## Search among crystals that contain lithium for a target minimum direct gap

Of 10 crystals that contain lithium, which reaches a minimum direct gap of 3.871 eV, within 0.070 eV? Calculations with PBEsol+U in SIESTA answer this, one candidate at a time. Structures were relaxed beforehand with PBE.

The candidates and their known mean atomic mass are as follows.

| candidate | mean atomic mass (u) |
|---|---|
| LiMg6AlO8 (P4/mmm) | 19.2 |
| LiMg6InO8 (P4/mmm) | 24.7 |
| Li8TiGeO8 (Amm2) | 16.9 |
| LiMg6GaO8 (P4/mmm) | 21.9 |
| Li8SiGeO8 (Amm2) | 15.8 |
| LiLaTiO4 (P4/nmm) | 36.8 |
| LiNbZnO4 (P4_322) | 32.7 |
| Li8GePbO8 (Amm2) | 25.7 |
| Li2WSnO6 (R3) | 41.2 |
| Li2TiWO6 (R3) | 34.2 |

Among crystals that contain lithium, those with a higher mean atomic mass have mostly had a smaller minimum direct gap in earlier results, and the search uses this. The search starts with Li8SiGeO8, which gives 4.323 eV. This is too high, so the next candidate has a higher mean atomic mass: LiMg6AlO8, with 19.2 u. It gives 3.906 eV. That is close enough to the target, and this crystal is the one looked for.